Matching a specified substitution energy among bismuth-doped crystals that contain sulfur

Using SevenNet and SevenNet-0+D3(BJ), the substitution energy is calculated for candidates from a set of 9 bismuth-doped crystals that contain sulfur, one at a time, until a value within 0.090 eV of 1.052 eV is found.

For each candidate, the distance to the site's neighbours from earlier calculations is as follows.

| candidate | crystal structure | defect | mean distance to neighbours (Å) |
|---|---|---|---|
| Cd2SeS | Pm | Bi-doped, cell of 32 atoms | 2.7805 |
| WMoTe2S2 | P3m1 | Bi-doped, cell of 36 atoms | 2.7804 |
| In4TeSe2S | P3m1 | Bi-doped, cell of 32 atoms | 2.9115 |
| TiSn2Se3S3 | P3m1 | Bi-doped, cell of 36 atoms | 2.7668 |
| Ga3Se2S | P3m1 | Bi-doped, cell of 36 atoms | 2.6838 |
| Mg7ZnS8 | Cmmm | Bi-doped, cell of 48 atoms | 2.7394 |
| W4Se5S3 | Cm | Bi-doped, cell of 24 atoms | 2.7385 |
| SiS2 | P2_1/c | Bi-doped, cell of 36 atoms | 2.6625 |
| ZrHfS4 | C2/m | Bi-doped, cell of 36 atoms | 2.7349 |

In earlier results for bismuth-doped crystals that contain sulfur, crystals with a larger distance to the site's neighbours mostly had a lower substitution energy, and this is used to direct the search.

For Bi-doped ZrHfS4, the first crystal calculated, the substitution energy comes out as 4.276 eV. Above target. Selecting a larger distance to the site's neighbours: Bi-doped In4TeSe2S, distance to the site's neighbours 2.9115 Å, result 1.049 eV. The search is complete: the crystal sought has been identified after two runs.